The question is which of 14 crystals of space group Pmn2_1 has a minimum direct gap of 2.63 eV, within 0.06 eV. The minimum direct gap is calculated for one candidate at a time, with HSE06@PBE in GPAW. The crystal structures had been relaxed beforehand with a different method, rev-vdW-DF2. The following table gives one known value per candidate, the mean atomic mass.

```
candidate	mean atomic mass (u)
W2TeS3	99
Sn2AsBr	98
GeSnPCl	64
SnO	67
SnPbTeS	121
Sn2PF	72
PbO	112
GeSnPI	87
GeSnSeS	76
In2NCl	70
GePbPBr	98
GeO	44
MgGeF4	29
SiSnSe2F2	57
```

Earlier results for crystals of space group Pmn2_1 help here. In them, mean atomic mass and minimum direct gap mostly move in opposite directions. The choice of candidate follows from this.

The first crystal tried is In2NCl. The result is 1.62 eV. The value is too low. We therefore choose a crystal with a lower mean atomic mass. That crystal is GeO, with 44 u. It gives 2.66 eV. The result lies within the tolerance. So this is the crystal sought.